The pressure at which CaO (rock salt) reaches a given volume per atom

The question here is what pressure brings the volume per atom of CaO (rock salt) to 13.353 Å³, within 0.060 Å³. Runs with r2SCAN in the unnamed plane-wave code are used to find it. Calculations exist at 0, 4, 8 and 12 GPa. Settings in between were not run.

The first run, at 0 GPa, gives 13.780 Å³.
The value so far is too high. Since pressure lowers the volume per atom, the next run uses 4 GPa, which gives 13.347 Å³.
Since this falls within the tolerance, the search is complete.